### Control of the band gap of ZnHgSe2 (R3m) by way of the thickness of a film with (11-20) faces

The task is to determine the thickness of a film with (11-20) faces that brings the band gap of ZnHgSe2 (R3m) to 1.460 eV ± 0.040 eV, by calculations with r2SCAN in GPAW. Calculations are available only at 4.1, 6.2, 8.3 and 10.4 Å.

At 4.1 Å, the starting point, the result is 2.003 eV. A value too high at the extreme setting leaves settings on one side only. Of these, 8.3 Å comes next. Its result is 1.450 eV. This is within the tolerance, and the search ends.